At what biaxial strain in the (0001) plane does HfNbCN (R3m) reach a density of 10.98 g/cm³, within 0.03 g/cm³? Calculations with PBEsol in VASP can answer that, as follows. Of all the settings one might want, only 0, +1.5, +3 and +4.5 % can actually be computed.

The first calculation is at +1.5 % and yields 10.77 g/cm³.

The value so far is too low. Since stretching a crystal usually lowers its density, the next setting to try is 0 %, which gives 10.97 g/cm³. This result is close enough to 10.98 g/cm³, and the search ends after two runs.